The question is which biaxial strain in the (0001) plane gives AlGaO3 (R3c) a mean nearest-neighbour distance of 1.934 Å, to within 0.003 Å. I answered it with SevenNet-l3i5 calculations in SevenNet. Runs are only available at 0, +1.2, +2.4 and +3.6 %.

I started at 0 % and got 1.901 Å. The value is too low, and since stretching a crystal usually moves its atoms apart, the next run uses +1.2 %. It gives 1.914 Å. A straight line through the last two runs reaches the target at about +3.0 %. The nearest available setting is +3.6 %, which gives 1.943 Å. Drawing a straight line through the last two results gives about +2.9 %. At +2.4 %, the closest setting, the result is 1.928 Å. Neither +2.4 % nor +3.6 % gets within the tolerance of the target, although 1.934 Å lies between their results and no setting exists between them. +2.4 % is closest with 1.928 Å, and interpolating between the two gives about +2.9 %.